Finding a crystal with a chosen electron affinity among sheets that contain selenium

Search over 11 sheets that contain selenium for an electron affinity of 4.65 eV, within 0.06 eV. One r2SCAN calculation per candidate, run in VASP. The crystal structures had been relaxed with r2SCAN+D3(BJ) before these calculations. The table lists the band gap of each candidate, taken from earlier calculations.

```
candidate	form	band gap (eV)
PtSeS	2 layers	0.93
Pt2Se3S	2 layers	0.68
GaIn5Te3Se3	single layer	1.90
Bi2Te2Se	single layer	1.16
Sn3Se4S2	single layer	1.24
Mo2TeSe2S	2 layers	1.34
GeSn2Se6	single layer	0.68
Sb4Te5Se	single layer	0.76
GaSe	2 layers	1.72
MoSe2	single layer	1.57
GeAsSe	2 layers	2.10
```

Among sheets that contain selenium, a larger band gap has mostly gone with a smaller electron affinity in earlier results. The search uses this to pick candidates.

1. Starting with MoSe2: 3.98 eV.
2. To bring the value up, Bi2Te2Se is chosen for its smaller band gap (1.16 eV). Result: 4.47 eV.
3. A linear estimate puts the target at a band gap of about 1.01 eV. PtSeS comes nearest with 0.93 eV and yields 4.67 eV.

This crystal matches the target within the tolerance, which ends the search after three runs.